## Searching sodium-doped crystals that contain nitrogen for a given substitution energy

This page records a search among 11 sodium-doped crystals that contain nitrogen for a substitution energy of 7.6 eV (tolerance 0.3 eV). Each candidate was calculated individually with r2SCAN as implemented in VASP 6.6.1. The change in volume per atom of each candidate is known from earlier calculations and is listed in the table below.

<table>
<tr><th>candidate</th><th>crystal structure</th><th>defect</th><th>change in volume (%)</th></tr>
<tr><td>HfMoN2</td><td>P-6m2</td><td>Na-doped, cell of 36 atoms</td><td>−0.592</td></tr>
<tr><td>ZrHfCN</td><td>P3m1</td><td>Na-doped, cell of 36 atoms</td><td>0.551</td></tr>
<tr><td>TaNbVN3</td><td>P3m1</td><td>Na-doped, cell of 24 atoms</td><td>−0.099</td></tr>
<tr><td>HfTiN2</td><td>P4/mmm</td><td>Na-doped, cell of 32 atoms</td><td>−0.272</td></tr>
<tr><td>HfTi2N3</td><td>P-3m1</td><td>Na-doped, cell of 24 atoms</td><td>−0.646</td></tr>
<tr><td>Si2N2O</td><td>Cmc2_1</td><td>Na-doped, cell of 30 atoms</td><td>1.615</td></tr>
<tr><td>AlN</td><td>wurtzite</td><td>Na-doped, cell of 48 atoms</td><td>1.908</td></tr>
<tr><td>HfTi3C3N</td><td>R3m</td><td>Na-doped, cell of 32 atoms</td><td>−0.263</td></tr>
<tr><td>ZrHfN2</td><td>P-6m2</td><td>Na-doped, cell of 36 atoms</td><td>0.260</td></tr>
<tr><td>Hf2TaNbN4</td><td>P-6m2</td><td>Na-doped, cell of 32 atoms</td><td>−0.340</td></tr>
<tr><td>KNO3</td><td>R3m</td><td>Na-doped, cell of 35 atoms</td><td>−3.021</td></tr>
</table>

Among sodium-doped crystals that contain nitrogen, a larger change in volume per atom has in earlier results mostly gone together with a higher substitution energy, and the search makes use of this.

The first candidate is Na-doped HfTiN2, whose substitution energy comes out as 2.4 eV.

The next candidate is Na-doped AlN, selected for its larger change in volume per atom of 1.908 %, since the previous value was too low. Its result is 7.5 eV.

The result falls within the tolerance, so this crystal is the one that was looked for, and the search ends after two runs.